### Locating a prescribed volume per atom within crystals that contain antimony

Among 12 crystals that contain antimony, one with a volume per atom of 17.5 Å³, within 0.6 Å³, is wanted. Calculations with r2SCAN in the unnamed code treat one candidate at a time.

The following table gives the known mean atomic mass of each candidate.

| candidate | structure | mean atomic mass (u) |
|---|---|---|
| LiLuRhSb | F-43m | 101.6 |
| Ga2In2Sb3As | R3m | 101.2 |
| CdSbO3 | R3 | 56.4 |
| Zn2Si2SbAs3 | C2 | 66.7 |
| In6BSb7 | R3 | 110.9 |
| Li3Sb | I4/mmm | 35.6 |
| Ga4BiSb3 | P-43m | 106.6 |
| In6Sb3As2P | Cm | 102.9 |
| GeSb2S4 | I-4m2 | 63.5 |
| Zn2Sn2Sb3P | C2 | 95.6 |
| AlSb | NiAs type | 74.4 |
| Sr2Mg3CdBi2Sb2 | Cm | 102.2 |

Earlier results for crystals that contain antimony show that those with a higher mean atomic mass mostly have a larger volume per atom. This trend guides the choice of the next candidate.

Starting with Ga4BiSb3, we obtain 29.6 Å³. The result exceeds the target. We therefore turn to GeSb2S4, whose mean atomic mass of 63.5 u is lower. Its value is 23.1 Å³. Too high a result points to a crystal with a lower mean atomic mass. The choice is Li3Sb, with 35.6 u. It yields 17.5 Å³. The result falls within the tolerance around the target. This crystal is therefore the one looked for, found after three runs.